Dependence of the lattice parameter c of AlGa2Sb3 (Cm) on share of Sb replaced by As

Target: a lattice parameter c of 8.5392 Å for AlGa2Sb3 (Cm), to within 0.0400 Å. Variable: share of Sb replaced by As. Calculations: PET-OMAD-S, UPET. Calculations are available only at 0, 33.3, 66.7, 83.3 and 100 %.

Run 1: 0 %, result 8.6636 Å.

The value from the first run, taken at the outermost setting, was too high. This left one side of the range open, and 66.7 % was tried next, with the result 8.2370 Å.

A straight line through the last two results puts the target near 19 %. At 33.3 %, the nearest setting available, the value is 8.4489 Å.

The search ends without a match. Settings 0 % and 33.3 % are neighbours and their results enclose 8.5392 Å, yet both fall outside the tolerance. Closest: 33.3 %, 8.4489 Å. Interpolated setting for the target: about 19 %.